The substitution energy of silicon-doped crystals: finding a match to a target

One at a time, 10 silicon-doped crystals are calculated with PET-MAD-S 1.6 in UPET until one has a substitution energy of 1.506 eV, within 0.060 eV.

For each candidate, the change in volume per atom is known from earlier calculations:

<table>
<tr><th>candidate</th><th>crystal structure</th><th>defect</th><th>change in volume (%)</th></tr>
<tr><td>Al10WMo</td><td>P312</td><td>Si-doped, cell of 36 atoms</td><td>-0.48</td></tr>
<tr><td>In6SbAs5</td><td>Pm</td><td>Si-doped, cell of 24 atoms</td><td>-0.46</td></tr>
<tr><td>Mg2AlIn</td><td>P2/m</td><td>Si-doped, cell of 32 atoms</td><td>-0.50</td></tr>
<tr><td>In3AgP2Se2</td><td>P-4m2</td><td>Si-doped, cell of 32 atoms</td><td>0.43</td></tr>
<tr><td>Mg2AsCl</td><td>P3m1</td><td>Si-doped, −1.2% biaxial strain in the (0001) plane, cell of 36 atoms</td><td>0.62</td></tr>
<tr><td>GaInCu2O4</td><td>P-3m1</td><td>Si-doped, cell of 32 atoms</td><td>-1.39</td></tr>
<tr><td>AlGa3O6</td><td>R3</td><td>Si-doped, cell of 40 atoms</td><td>-0.49</td></tr>
<tr><td>HfTa2AlC2</td><td>P-6m2</td><td>Si-doped, cell of 36 atoms</td><td>-0.55</td></tr>
<tr><td>ZnSnAs2</td><td>I-42d</td><td>Si-doped, cell of 32 atoms</td><td>-1.96</td></tr>
<tr><td>Al3Ga4As7</td><td>Cm</td><td>Si-doped, cell of 28 atoms</td><td>-0.41</td></tr>
</table>

Among silicon-doped crystals, a larger change in volume per atom mostly goes with a higher substitution energy, according to earlier results. The search uses this.

For Si-doped Al3Ga4As7, the first candidate, the substitution energy is 1.218 eV. The value is too low, so Si-doped In3AgP2Se2 is tried next for its larger change in volume per atom of 0.43 %. It gives 1.502 eV. This is the crystal that was looked for, and the search ends.